A formation energy of -1.352 eV/atom, within 0.060 eV/atom, is sought among 11 crystals of space group R3. Candidates are calculated one after another with PBE in VASP. The table lists the candidates with their mean nearest-neighbour distance. The values come from earlier calculations.

```
candidate,mean nearest-neighbour distance (Å)
NaLiTaNbS6,2.3862
FeRuBi2O6,2.0880
Na3TaH6O7,1.4741
CoAuSn2,2.6240
Al3GaS6,2.3947
Sc2GaInO6,2.0432
ZnHgSn2O6,2.0981
Sc2AlGa3In2O12,1.9783
LiTi2SbO6,1.9228
ScRu2BiO6,2.0962
GaCuSn2O6,2.0299
```

The search was guided by earlier results for crystals of space group R3. In these, the formation energy is mostly higher where the mean nearest-neighbour distance is larger.

Sc2AlGa3In2O12 is calculated first. Its formation energy comes out as -2.288 eV/atom. The result is below the target. So the next candidate has a larger mean nearest-neighbour distance: NaLiTaNbS6, at 2.3862 Å. It gives -0.919 eV/atom. The result is above the target. So the next candidate has a smaller mean nearest-neighbour distance: ZnHgSn2O6, at 2.0981 Å. It gives -1.264 eV/atom. By a linear estimate, the target lies at a mean nearest-neighbour distance of about 2.0246 Å. The nearest candidate left is GaCuSn2O6 (2.0299 Å). It gives -1.362 eV/atom. This crystal is the one sought. The search needed four runs in total.